We search 17 crystals that contain fluorine for one with a band gap of 7.92 eV (to within 0.40 eV), calculating candidates one by one with G0W0@PBE in VASP 6.6.1. The crystal structures were relaxed beforehand with PBEsol.

The candidates and their known mean atomic mass are as follows.

| candidate | mean atomic mass (u) |
|---|---|
| Cs2AlAgF6 (Fm-3m) | 51.47 |
| BeF2 (P6_222) | 15.67 |
| CsKF2 (P4/mmm) | 52.50 |
| NaPF6 (R-3) | 20.99 |
| NaF (rock salt) | 20.99 |
| LiPF6 (R-3) | 18.99 |
| Li4NF (I4_1/a) | 10.13 |
| LiAlF4 (Cmmm) | 18.32 |
| Cs2LiGaH4F2 (C2/m) | 38.45 |
| NaMgF3 (cubic perovskite) | 20.86 |
| K2SnF6 (P-3m1) | 34.54 |
| HfNF (half-Heusler) | 70.50 |
| InF3 (ReO3 type) | 42.95 |
| KCaF3 (cubic perovskite) | 27.23 |
| HgPtF6 (R-3m) | 63.71 |
| KMgF3 (cubic perovskite) | 24.08 |
| Rb2SiF6 (Fm-3m) | 34.78 |

For crystals that contain fluorine, earlier results suggest that the band gap is mostly smaller where the mean atomic mass is higher, and the search follows this trend.

KMgF3 comes first, and its band gap is 11.28 eV.

To bring the value down, the search moves to a higher mean atomic mass and takes InF3 (42.95 u), which gives 7.58 eV.

That matches the target of 7.92 eV, so this is the crystal sought.